Of 12 films with (001) faces, I want the one whose ionisation energy is 6.63 eV, within 0.08 eV. Calculations with PBE in VASP 6.6.1 are done for one candidate at a time. Before these calculations, all structures were relaxed with PBEsol. The following table shows the band gap of the candidates, as obtained in earlier calculations.

```
candidate       crystal structure             film  band gap (eV)
ZrGeO4(001)                I4_1/a            7.9 Å          3.954
ScNbO4(001)                  P2/c            7.6 Å          2.785
Na3SbSe4(001)               I-43m           14.8 Å          1.171
SiGe(001)                    C2/c  8.3 Å, H-capped          1.438
InSb(001)                    Pa-3            4.0 Å          1.364
Al4GeO8(001)                 C2/m            7.6 Å          1.850
Ca3In2As4(001)               Pnnm            8.7 Å          0.438
Ge(001)                  P4_32_12  5.3 Å, H-capped          1.857
ScTaO4(001)                  C2/m           13.0 Å          3.545
ZrS2(001)                  P2_1/c           15.6 Å          0.948
Cd2P3I(001)                  C2/c            7.4 Å          0.257
SiGeN2O(001)                 P2_1            4.8 Å          2.507
```

The choice is guided by earlier results for films with (001) faces. In these, crystals with a larger band gap mostly also have a higher ionisation energy.

The first candidate is ZrS2(001), and its ionisation energy comes out as 5.41 eV. Too low, so I pick SiGeN2O(001), whose band gap is larger at 2.507 eV. Its result is 6.50 eV. A straight line through the last two results puts the target at a band gap of about 2.693 eV. Of those left, ScNbO4(001) comes nearest (2.785 eV). It gives 6.48 eV. Against the tendency, ScNbO4(001) moved the value away from the target. Band gap is clearly not all that counts. I continue. Since the value is too low, a larger band gap is needed. ScTaO4(001) has 3.545 eV and gives 6.68 eV. With this, the crystal that meets the target of 6.63 eV is found, and the search ends.